# A target volume per atom for Zr2Ti3N5 (C2/m): search over the strain along [001] under uniaxial stress

The task is set for Zr2Ti3N5 (C2/m). At which strain along [001] under uniaxial stress does its volume per atom come to 10.611 Å³, within 0.008 Å³? Calculations with r2SCAN in VASP are used to answer this. The runs are limited to 0, +1, +2 and +3 %.

At +1 %, a first value of 10.658 Å³ is obtained. 0 % is chosen next. The reason is that the current value is too high and stretching a crystal usually gives it more volume. The run at 0 % gives 10.609 Å³. This is within the tolerance, and the search ends. Interpolated between runs, the exact value 10.611 Å³ would lie at about +0.04 %.